Zn4TeSe3 (Amm2): adjusting share of Se replaced by S to obtain a required Young's modulus

The aim is to find the share of Se replaced by S at which Zn4TeSe3 (Amm2) attains a Young's modulus of 76.90 GPa (tolerance 0.40 GPa). Calculations with PBEsol in VASP are used to answer this. Calculations are available only at the following settings: 0, 33.3, 66.7 and 100 %.

At 100 %, the initial calculation yields 79.56 GPa. An extreme setting was used for the first run, and the resulting value exceeded the target. The remaining settings all lie on one side of it. Of these, 33.3 % came next and gave 73.31 GPa. From the last two runs, a linear estimate puts the target at approximately 72 %. The nearest setting that can be used is 66.7 %, which gives 77.07 GPa. With this result inside the tolerance, the search stops.

The table below lists all runs described above, in the order in which they were carried out.

```
share replaced (%)  Young's modulus (GPa)
100                                 79.56
33.3                                73.31
66.7                                77.07
```